Here we search 13 crystals that contain aluminium for an effective electron mass of 0.349 mₑ, allowing 0.020 mₑ. The calculations use LDA in Quantum ESPRESSO and treat one candidate at a time.

The following table gives the minimum direct gap for each candidate, as obtained in earlier calculations.

```
candidate	structure	minimum direct gap (eV)
Al2Ga2InP5	Imm2	1.4
Sc2AlInN4	R-3m	2.0
ScAlInN3	P3m1	2.2
Al2AsP	P-4m2	1.3
GaAlSb2	P-4m2	0.5
AlB3N4	P-6m2	2.3
Al4AsP3	P3m1	1.9
Ga3AlAs4	R3m	0.7
Al3Ga2Sb5	R3m	0.5
AlAgO2	R-3m	2.2
AlIn6P7	I-4m2	0.8
AlIn3O6	R3	2.0
Sc2AlInO6	R3	3.8
```

In earlier results for crystals that contain aluminium, crystals whose minimum direct gap is larger mostly have an effective electron mass that is larger. This gives us a reasonable order in which to try the candidates.

1. The first candidate is Sc2AlInN4, and its effective electron mass comes out as 0.527 mₑ.
2. We are above the target, and a crystal with a smaller minimum direct gap comes next: Al2AsP, at 1.3 eV. Its result is 0.288 mₑ.
3. A linear estimate gives a minimum direct gap of about 1.5 eV. Among the remaining candidates, Al2Ga2InP5 comes closest at 1.4 eV. It gives 0.345 mₑ.

That matches the target of 0.349 mₑ, so this is the crystal we wanted, and the search is complete after three runs.